Here 13 crystals of space group Pmmm that contain silicon are searched for a lattice parameter a of 3.7621 Å, within 0.0100 Å. PBE runs in SIESTA take them one after another. Each candidate comes with a known mean atomic mass, as follows:

| candidate | mean atomic mass (u) |
|---|---|
| HfTi3Si4 | 54.3 |
| Hf2TiTaSi4 | 87.3 |
| Zr3HfSi4 | 70.6 |
| Hf2TiVSi4 | 71.0 |
| ZrTiSi2 | 48.8 |
| Ti3TaSi4 | 54.6 |
| ZrTi2TaSi4 | 60.0 |
| ZrTi2MoSi4 | 49.4 |
| Si3GeO8 | 23.7 |
| Hf2TiNbSi4 | 76.3 |
| TiVSi2 | 38.7 |
| Ti2TaPdSi4 | 61.9 |
| HfNb3Si4 | 71.2 |

In earlier results on crystals of space group Pmmm that contain silicon, mean atomic masses and lattice parameters a mostly rise together: a higher mean atomic mass, a larger lattice parameter a. That guides the choice.

A first run on HfNb3Si4 returns a lattice parameter a of 3.6383 Å. To bring the value up, the next candidate has a higher mean atomic mass: Hf2TiNbSi4 (76.3 u). It returns 3.7594 Å. With this result, the crystal sought is identified.